## Screening crystals that contain thallium for a set value of band gap

The goal is a crystal with a band gap of 1.4 eV, within 0.1 eV, from among 10 crystals that contain thallium. Each candidate is computed separately using HSE06 in the unnamed code. The structures used here are those obtained by relaxation with r2SCAN. Known values of mean atomic mass for the candidates are listed below.

| candidate | structure | mean atomic mass (u) |
|---|---|---|
| ZnTlF3 | cubic perovskite | 65 |
| TlAgTe | Cmcm | 147 |
| ScTlS2 | P6_3/mmc | 78 |
| Ga2TlCuTe4 | I-42m | 115 |
| TlAgTe | P4/nmm | 147 |
| InTlTe2 | I4/mcm | 144 |
| InTlS2 | I4/mcm | 96 |
| Tl2GeTe | I-42d | 152 |
| InTlSe2 | I4/mcm | 119 |
| TlAgTe | P-6m2 | 147 |

In earlier results for crystals that contain thallium, the mean atomic mass and the band gap mostly move in opposite directions: a higher mean atomic mass comes with a smaller band gap. The search uses this. The first candidate is InTlSe2. Its band gap comes out as 1.2 eV. The value lies below the target. Next comes Ga2TlCuTe4, which has a lower mean atomic mass, namely 115 u, and gives 0.0 eV. The result for Ga2TlCuTe4 moved away from the target, against the rule of thumb. The mean atomic mass is evidently not all that counts. The search continues. A value below the target calls for a lower mean atomic mass. The choice is ScTlS2, whose mean atomic mass is 78 u, and its result is 1.4 eV. This crystal fulfils the condition. The search ends after three runs.